# Selecting from crystals of four elements by density

We seek, among 12 crystals of four elements, one with a density of 7.694 g/cm³ (tolerance 0.100 g/cm³). Candidates are calculated one by one with PET-OMat-S in UPET.

For every candidate the mean atomic mass is known in advance:

| candidate | mean atomic mass (u) |
|---|---|
| AlGa3As2N2 (P3m1) | 51.75 |
| Zr2TaCo2Si3 (Cmc2_1) | 70.69 |
| Cs3RbAu7Sn2 (R3m) | 161.57 |
| Al7Co2Cu3Ru2 (P4mm) | 49.97 |
| MnFeCo2B2 (Fmm2) | 41.71 |
| Sc3AlIn2N6 (P31m) | 39.63 |
| MgZnPI (P3m1) | 61.89 |
| Ti2Al3NiRu4 (P4mm) | 63.97 |
| WMoSi2Ge2 (Cmmm) | 80.20 |
| AlInNi2Cu2 (P3m1) | 64.38 |
| Ba2LaNbO6 (Fm-3m) | 60.25 |
| Al3NiRhRu (P4mm) | 57.27 |

In earlier results for crystals of four elements, the mean atomic mass and density mostly rise together, a higher mean atomic mass going with a higher density. This shapes the choice.

The calculation for Cs3RbAu7Sn2, taken first, gives 8.195 g/cm³. The result is too high, so a crystal with a lower mean atomic mass comes next: WMoSi2Ge2, with a mean atomic mass of 80.20 u. It gives 9.202 g/cm³. WMoSi2Ge2 does not follow the rule of thumb: its result lies further from the target. Other factors besides the mean atomic mass matter, and we continue. Since the value exceeds the target, we choose a lower mean atomic mass: Al7Co2Cu3Ru2 (49.97 u), which gives 6.429 g/cm³. A straight line through the last two results puts the target at a mean atomic mass of about 63.76 u. Of those left, Ti2Al3NiRu4 is nearest (63.97 u) and gives 7.705 g/cm³. This crystal therefore meets the requirement, which ends the search.